### Screening crystals of space group P6_3mc for a set elastic constant C13

Among 9 crystals of space group P6_3mc, we search for one with an elastic constant C13 of 93.9 GPa, within 4.0 GPa, calculating each candidate in turn with PBEsol in the unnamed plane-wave code.

From earlier calculations, the volume per atom of each candidate is known. The values are as follows.

| candidate | volume per atom (Å³) |
|---|---|
| NaZnP | 21.96 |
| TiMoSiC | 12.47 |
| HfNiGe | 15.22 |
| NaHgP | 25.27 |
| YInCO | 15.38 |
| LaAuSi | 22.61 |
| NaCdP | 25.06 |
| Mg2Pd3O8 | 11.04 |
| AlGaInP3 | 21.92 |

The search draws on a trend in earlier results for crystals of space group P6_3mc. Those with a larger volume per atom mostly show a lower elastic constant C13.

For YInCO, the first candidate, the calculation returns 83.8 GPa. The result falls short. The next candidate, HfNiGe, has a smaller volume per atom of 15.22 Å³ and yields 96.0 GPa. This crystal fits the target, and the search finishes after two runs.